Among 10 crystals that contain aluminium, a crystal with a maximum zone-centre phonon frequency without LO shift of 675.96 cm⁻¹, within 20.00 cm⁻¹, was sought. Candidates were calculated one after another with PET-OMAD-S+D3(BJ) in UPET.

The following table gives the bulk modulus of the candidates, as found in earlier calculations.

| candidate | bulk modulus (GPa) |
|---|---|
| Al3In2P5 (Imm2) | 79.83 |
| ScAl2GaN4 (R-3m) | 236.85 |
| Al2GaIn2As5 (R3m) | 64.75 |
| Y2ScAlN4 (P2/m) | 187.64 |
| AlGaIn4As6 (P3m1) | 62.89 |
| YSc2AlN4 (Cmmm) | 209.57 |
| Al2Ga3As2P3 (R3m) | 79.18 |
| Al4B3As6N (R3m) | 95.50 |
| Al4Ga2AsP5 (Cm) | 83.71 |
| Al3AsP2 (Imm2) | 81.70 |

The choice of candidates followed earlier results for crystals that contain aluminium, in which a higher bulk modulus mostly came with a higher maximum zone-centre phonon frequency without LO shift.

The first candidate, Al2Ga3As2P3, gave a maximum zone-centre phonon frequency without LO shift of 456.42 cm⁻¹.

The result fell short of the target, and Y2ScAlN4, whose bulk modulus was 187.64 GPa, was chosen for its higher bulk modulus. It gave 664.80 cm⁻¹.

With this result, the crystal that had been sought was found after two runs.